Finding a match for a specified effective hole mass among crystals that contain calcium

The goal was to identify which of 15 crystals that contain calcium has an effective hole mass of 0.33 mₑ to within 0.07 mₑ. For this purpose, the effective hole mass was calculated with PBE in GPAW, one candidate after another.

Values of the minimum direct gap for all candidates are available from earlier calculations and are listed below.

| candidate | minimum direct gap (eV) |
|---|---|
| CaSiGe2S5 (Cm) | 1.2 |
| Ca3NF3 (Pm-3m) | 2.2 |
| Sr3CaSe4 (Cmmm) | 2.2 |
| CaCdSeS (Pmm2) | 1.8 |
| Sr3CaPtO6 (R-3c) | 2.3 |
| CaPbB4C4 (I422) | 1.1 |
| CaHgSnSe3 (P-6) | 1.1 |
| Sr7CaHf8O24 (Pm-3m) | 3.7 |
| CaCdF4 (P4/mmm) | 4.3 |
| Na3CaYSe4 (P-43m) | 2.7 |
| CaZn2O3 (P3m1) | 1.1 |
| Sr2CaO3 (P-3m1) | 3.6 |
| CaIn2Se4 (I-42m) | 1.1 |
| CaBHO3 (P2_1/c) | 5.0 |
| Ca2TeO (R-3m) | 0.7 |

The choice of candidates was guided by earlier results for crystals that contain calcium, in which a larger minimum direct gap mostly goes together with a larger effective hole mass. We began with CaCdF4, for which the calculation yields 2.03 mₑ. This is above the target, so we turned to a crystal with a smaller minimum direct gap, namely CaSiGe2S5 (1.2 eV), which gives 0.45 mₑ. The value exceeds the target, and we therefore selected CaPbB4C4, whose minimum direct gap of 1.1 eV is smaller. Its calculation gives 0.43 mₑ. As the value lies above the target, the search continued with Ca2TeO, which has a smaller minimum direct gap of 0.7 eV and gives 0.36 mₑ. The crystal thus meets the target of 0.33 mₑ within the tolerance and is the one the search was aimed at.